For In6WO12 (R-3), the share of In replaced by Al giving a band gap of 2.050 eV within 0.060 eV is searched for, using PBE as implemented in Quantum ESPRESSO. The settings considered here are restricted to 0, 16.7, 50, 83.3 and 100 %.

At 83.3 %, a value of 2.939 eV is obtained. As the value lies above the target and one run alone does not indicate the trend, 16.7 % is tried next, giving 2.091 eV. This lies within the tolerance, and the search was concluded after two runs.